### Selection of crystals that contain barium by minimum direct gap

For 13 crystals that contain barium, the minimum direct gap is not yet known. The crystal that reaches 5.5 eV, within 0.2 eV, is located by calculating the candidates successively with HISS in the unnamed plane-wave code. These calculations start from structures that had been relaxed with HSE06. The mean atomic mass is already known for each candidate and is listed below:

<table>
<tr><th>candidate</th><th>structure</th><th>mean atomic mass (u)</th></tr>
<tr><td>BaMoO4</td><td>I4_1/a</td><td>50</td></tr>
<tr><td>Ba2ScAl3O8</td><td>P3</td><td>38</td></tr>
<tr><td>Ba3ZnN2O</td><td>P4/mmm</td><td>74</td></tr>
<tr><td>Ba2Sc3GaO8</td><td>P3</td><td>43</td></tr>
<tr><td>Ba2ZnAsN</td><td>P2_1/m</td><td>86</td></tr>
<tr><td>Ba2GaIn3O8</td><td>P3</td><td>58</td></tr>
<tr><td>Ba2HfSe4</td><td>I4/mmm</td><td>110</td></tr>
<tr><td>BaSrPb2O6</td><td>Imm2</td><td>74</td></tr>
<tr><td>Ba2Al3InO8</td><td>P3</td><td>43</td></tr>
<tr><td>Ba2Al3GaO8</td><td>P3</td><td>40</td></tr>
<tr><td>BaTiS4</td><td>C2/c</td><td>52</td></tr>
<tr><td>Ba3MoO6</td><td>C2/m</td><td>60</td></tr>
<tr><td>BaSrGe2O6</td><td>Fm-3m</td><td>47</td></tr>
</table>

The choice follows a trend seen in earlier results for crystals that contain barium, in which a higher mean atomic mass mostly goes with a smaller minimum direct gap.

1. The first calculation concerns Ba2HfSe4, and the result is 1.7 eV.
2. As the result falls short of the target, the next candidate should have a lower mean atomic mass. Ba3ZnN2O, with 74 u, gives 1.6 eV.
3. Against the expected tendency, Ba3ZnN2O lies further from the target. Evidently the mean atomic mass does not determine the result alone. The search proceeds. Being too low, this result points to a crystal with a lower mean atomic mass. The choice falls on Ba2ScAl3O8 (38 u), which yields 6.2 eV.
4. The value lies above the target. The search therefore turns to BaSrGe2O6, whose mean atomic mass of 47 u is higher, and obtains 2.5 eV.
5. On a linear estimate from the two most recent results, the target corresponds to a mean atomic mass near 40 u. The closest remaining candidate is Ba2Al3GaO8, at 40 u. Its result is 6.4 eV.
6. As the result exceeds the target, the next candidate should have a higher mean atomic mass. Ba2Sc3GaO8, with 43 u, gives 5.6 eV.

This crystal is the one sought, and the search concludes after six runs.